A crystal with a target electron affinity from a set of films with (100) faces

Target: an electron affinity of 1.47 eV, within 0.05 eV, among 10 films with (100) faces. Each candidate is calculated in turn with PBE+D3 in SIESTA 5.4.2. The underlying structures come from a prior relaxation with PBE.

Earlier calculations give the band gap of each candidate, listed below.

```
candidate       crystal structure    film  band gap (eV)
Al2GaP3(100)                I-4m2   3.9 Å          2.246
AlIn4P5(100)                 Imm2   4.1 Å          1.977
ZnGeN2(100)                Pna2_1  13.8 Å          1.081
Zn4CdSe4S(100)               Imm2   4.1 Å          2.683
Mg2SiSnN4(100)                I-4   4.7 Å          0.737
AlGa4P5(100)                  I-4  17.4 Å          1.191
CaLaAlO4(100)                I4mm   5.6 Å          2.381
GaIn2P3(100)                I-4m2   6.1 Å          0.544
ZnCd2Te3(100)               I-4m2   9.1 Å          1.593
Ga2O3(100)                   C2/m   6.1 Å          1.989
```

Among films with (100) faces, a larger band gap has mostly gone with a smaller electron affinity in earlier results. The search uses this as a guide. The electron affinity of GaIn2P3(100), the first candidate, comes out as 4.58 eV. The value is above the target. A candidate with a larger band gap, CaLaAlO4(100) at 2.381 eV, gives 1.45 eV. This lies within tolerance, so this crystal is the one sought.